We want a crystal with an electron affinity of 2.5 eV, within 0.1 eV, from a list of 13 films that contain carbon. Method: PBE, program: VASP 6.6.1, one candidate per run.

From earlier calculations we already know the band gap for every candidate. Here they are:

```
candidate	crystal structure	film	band gap (eV)
SnCO4(100)	I-4	9.7 Å	2.02
TiSiC2(10-10)	P6_3mc	5.5 Å	0.41
Si3Ge4C(11-20)	P3m1	3.8 Å	0.51
Si2Ge2SnC(010)	Cm	7.4 Å	0.27
MgAl2C2(10-11)	P-3m1	10.5 Å	1.58
LiC(100)	Immm	7.3 Å	3.40
In2TeC(11-20)	R3m	6.0 Å	0.29
GeSn4C3(11-20)	R3m	3.8 Å	0.62
LiBC(11-20)	P6_3/mmc	6.9 Å	1.08
Si3Ge3SnC(010)	Cm	3.8 Å	0.72
CaCN2(11-20)	R-3m	7.4 Å	2.98
LaB5C(110)	P4mm	5.9 Å	0.28
Ge2Sn3C(11-20)	P3m1	4.1 Å	0.42
```

For films that contain carbon, past results show band gap and electron affinity mostly moving in opposite directions: a larger band gap, a smaller electron affinity. That steers the search. Run 1 is In2TeC(11-20), and the electron affinity comes out as 4.3 eV. Since the value exceeds the target, the next candidate is SnCO4(100), whose band gap is larger at 2.02 eV. Its result is 6.3 eV. The result for SnCO4(100) goes against the guide, so there is more at play than band gap. We keep going. Since the value exceeds the target, the next candidate is LiC(100), whose band gap is larger at 3.40 eV. Its result is 2.6 eV. This one fits 2.5 eV within the tolerance, so the search ends here after three runs.